## Matching a target mean nearest-neighbour distance within a set of crystals that contain iron

The 15 candidates are crystals that contain iron, and the aim is a mean nearest-neighbour distance of 1.9774 Å within 0.0200 Å. Calculations use PBEsol in VASP, one candidate per run.

Listed below is the mean atomic mass of each candidate, known beforehand.

| candidate | structure | mean atomic mass (u) |
|---|---|---|
| FePt3Si4 | R3 | 94 |
| CrFe2Si | Heusler | 48 |
| La2FeO4 | Fmmm | 57 |
| FeNi2Mo | Pmmm | 67 |
| Sc5HfFeSb2 | Amm2 | 78 |
| MnFe3 | R-3m | 56 |
| VAlFe2 | Heusler | 47 |
| FeNi2Pt | P4/mmm | 92 |
| CaZrFe2O6 | R32 | 34 |
| Ca2Fe2S2OF2 | I4/mmm | 34 |
| Mn2Fe3Ni | P4/mmm | 56 |
| FePtB2 | Imma | 68 |
| LaFe2RuO6 | R3 | 45 |
| PrFeNi4 | P-6m2 | 72 |
| Fe2SiO4 | spinel | 29 |

Earlier results for crystals that contain iron show that those with a higher mean atomic mass mostly have a larger mean nearest-neighbour distance. This was used to guide the choice.

A first calculation, for FePt3Si4, gives 2.3959 Å. Too high. Next comes FeNi2Mo, whose mean atomic mass is lower (67 u). Result: 2.4649 Å. Against the rule of thumb, FeNi2Mo moved the result away from the target. Clearly the mean atomic mass is not the only factor, and the search goes on. To bring the result down, Fe2SiO4 is calculated next, with a lower mean atomic mass of 29 u. It gives 1.7834 Å. The last two results, joined by a straight line, point to a mean atomic mass of about 40 u. Nearest among those left is LaFe2RuO6 (45 u), which gives 1.9809 Å. This crystal is the one sought, and the search ends.